Using the unnamed code with PBEsol, we search for the pressure at which SrCaRu2O6 (P4/mmm) reaches a lattice parameter c of 7.6356 Å, within 0.0070 Å. Calculations are available only at the following settings: 0, 4, 8 and 12 GPa.

At 0 GPa, the first calculation gives 7.7749 Å. The value so far is too high. Since pressure usually shortens the lattice parameters, the next setting should lie on the side this indicates, so we try 4 GPa. It gives 7.7240 Å. From a straight line through the two most recent results, the target lies at about 10.9 GPa. So the next run is at 12 GPa, the nearest available setting. It gives 7.6330 Å. This lies close enough to the target, and we stop here.